Finding a crystal with the wanted maximum zone-centre phonon frequency without LO shift among crystals of space group I-4m2

We search 15 crystals of space group I-4m2 for one with a maximum zone-centre phonon frequency without LO shift of 322 cm⁻¹, within 20 cm⁻¹, and calculate each candidate in turn with PBEsol in VASP.

The following table gives the bulk modulus of the candidates, taken from earlier calculations.

<table>
<tr><th>candidate</th><th>bulk modulus (GPa)</th></tr>
<tr><td>Zn2CdSe2S</td><td>65</td></tr>
<tr><td>Cd2HgTe2Se</td><td>45</td></tr>
<tr><td>AlB2Sb3</td><td>82</td></tr>
<tr><td>Al2GaN3</td><td>198</td></tr>
<tr><td>HfNiRuSi2</td><td>204</td></tr>
<tr><td>Al3Sb2P</td><td>62</td></tr>
<tr><td>MgGaIn2</td><td>48</td></tr>
<tr><td>Lu2ScInN4</td><td>188</td></tr>
<tr><td>Cd5Te4Se</td><td>43</td></tr>
<tr><td>Al2InP2N</td><td>98</td></tr>
<tr><td>In5SbAs4</td><td>53</td></tr>
<tr><td>Mg4CdSe3S2</td><td>53</td></tr>
<tr><td>AlIn2Sb2As</td><td>50</td></tr>
<tr><td>Al2InAsN2</td><td>121</td></tr>
<tr><td>ZnHg2Se3</td><td>55</td></tr>
</table>

Earlier results for crystals of space group I-4m2 show that those with a higher bulk modulus mostly have a higher maximum zone-centre phonon frequency without LO shift. We use this to guide the choice. First comes Mg4CdSe3S2, with a result of 369 cm⁻¹. Since the value is too high, we try Cd5Te4Se, which has a lower bulk modulus (43 GPa). It gives 171 cm⁻¹. Fitting a straight line to the last two results gives about 51 GPa for the bulk modulus. The closest candidate left is AlIn2Sb2As (50 GPa), which yields 316 cm⁻¹. The search therefore ends with this crystal as the one we are looking for.